The pressure required for the lattice parameter c of ZnSiN2 (R3m) to reach 15.265 Å, within a tolerance of 0.020 Å, is located by a series of PBE+D3(BJ) runs in SIESTA 5.4.2. The search was confined to the discrete settings 0, 5, 10 and 15 GPa.

The first run, at 0 GPa, gives 15.596 Å. Because pressure usually shortens the lattice parameters and the current value was too high, 10 GPa was chosen for the next run, giving 15.357 Å. A straight line through the last two runs reaches the target at about 13.8 GPa. The nearest available setting, 15 GPa, gives 15.273 Å. With this value, the target of 15.265 Å is reached within the tolerance after three runs, and the search was stopped.